Calculations with PBEsol in GPAW 26.7.0 are used to determine the pressure at which the density of AlInCdTe4 (I-4) comes to 5.73 g/cm³, within a tolerance of 0.02 g/cm³. A run is possible at each of 0, 1, 2 and 3 GPa, and these are the only settings we can use.

We begin at 0 GPa, where the calculation yields 5.55 g/cm³.

The result up to this point is too low. It is known that pressure raises the density, so the setting has to be shifted accordingly, and with 2 GPa the calculation gives 5.89 g/cm³.

A linear estimate from the last two runs places the target at roughly 1.1 GPa, so the next run is at the nearest available setting, 1 GPa. It gives 5.73 g/cm³.

After three runs, the setting 1 GPa gives 5.73 g/cm³, which satisfies the target of 5.73 g/cm³.